Task: find the biaxial strain in the (100) plane at which the volume per atom of LiAuSb (P4/nmm) reaches 22.60 Å³, within 0.04 Å³. Calculations with MACE-MPA-0 in MACE answer this. The answer must come from runs at -3, -2, -1 and 0 %, since these are the only settings that can be computed.

A first calculation at 0 % yields 23.09 Å³. The value is too high. Since stretching a crystal usually gives it more volume, the next run uses −2 %, which gives 22.59 Å³. The search ends at −2 %: 22.59 Å³ meets 22.60 Å³, after two runs. Between the runs, interpolation gives about −1.96 % for exactly 22.60 Å³.